The question was which of 12 crystals that contain aluminium has an effective electron mass of 0.208 mₑ, within 0.010 mₑ. I calculated the effective electron mass one candidate at a time with HISS in the unnamed plane-wave code. I have listed the band gap for every candidate below, as known from earlier calculations.

| candidate | structure | band gap (eV) |
|---|---|---|
| Al2GaCd3Bi3Te3 | Cm | 0.548 |
| Al2GaIn2N5 | R3m | 2.741 |
| AlB3As2P2 | Fmm2 | 1.624 |
| Al2Au2SeS3 | C2 | 2.940 |
| Zn2AlAuTe4 | I-42m | 2.095 |
| Li2Al2SeS3 | C2 | 4.745 |
| Al2GaIn2P5 | R3m | 2.220 |
| Al2Ga4Sb3P3 | P3m1 | 0.518 |
| AlGa2Au3O6 | C2/m | 2.123 |
| Al2GaInB2Sb6 | C2 | 0.626 |
| Li3AlGa2O6 | P-31m | 7.766 |
| Zn2AlAgTe4 | I-42m | 2.422 |

Earlier results for crystals that contain aluminium show that those with a larger band gap mostly have a larger effective electron mass as well, so I used that to guide the choice.

I started with AlB3As2P2, which gave 0.311 mₑ.

The value was above the target. Going to a smaller band gap meant Al2Ga4Sb3P3, at 0.518 eV, which gave 0.202 mₑ.

Since this is within the tolerance, this crystal is the answer, found after two runs.